The aim is to find the biaxial strain in the (001) plane that gives Mg2Si (antifluorite) a mean nearest-neighbour distance of 2.6889 Å, within 0.0020 Å. This is worked out with a series of calculations using LDA in GPAW. The possible settings are -2.25, -1.5, -0.75 and 0 %. Runs at other values are not an option.

To begin with, a run at -0.75 % gives 2.6984 Å.

The value so far is too high. Since stretching a crystal usually moves its atoms apart, the next setting to try is -1.5 %, which gives 2.6881 Å.

With this result inside the tolerance, the search is complete after two runs.